### Screening crystals that contain oxygen for a target Young's modulus

The task is to find, among 12 crystals that contain oxygen, one whose Young's modulus is 281 GPa, within 10 GPa. I calculate candidates one by one with PET-MAD-S 1.6 in UPET. Here is the volume per atom for each candidate, as known from earlier calculations.

```json
[
  {"candidate": "Zr3HfO8", "structure": "C222", "volume per atom (Å³)": 14.30},
  {"candidate": "TaNbO4", "structure": "Pmn2_1", "volume per atom (Å³)": 11.77},
  {"candidate": "WO3", "structure": "P6/mmm", "volume per atom (Å³)": 14.91},
  {"candidate": "MoTeO6", "structure": "P4/mmm", "volume per atom (Å³)": 13.60},
  {"candidate": "Ba3PtO4", "structure": "I4/mmm", "volume per atom (Å³)": 18.14},
  {"candidate": "RuWO4", "structure": "P-42_1m", "volume per atom (Å³)": 10.89},
  {"candidate": "CsRe2BiO8", "structure": "P-3m1", "volume per atom (Å³)": 22.56},
  {"candidate": "LuTa4AgO12", "structure": "P-1", "volume per atom (Å³)": 13.52},
  {"candidate": "HfWO4", "structure": "P4/mmm", "volume per atom (Å³)": 10.30},
  {"candidate": "BaCdW2O8", "structure": "I-4", "volume per atom (Å³)": 14.53},
  {"candidate": "HfWO4", "structure": "P2_1/c", "volume per atom (Å³)": 11.91},
  {"candidate": "MoTe2O9", "structure": "Cmmm", "volume per atom (Å³)": 14.65}
]
```

The choice follows a trend from earlier results for crystals that contain oxygen: a larger volume per atom mostly comes with a lower Young's modulus.

The first candidate is MoTeO6, with a Young's modulus of 316 GPa.

The value is too high. Next is MoTe2O9, with a larger volume per atom of 14.65 Å³, and it gives 275 GPa.

It falls within the tolerance, so this crystal is the one, found after two runs.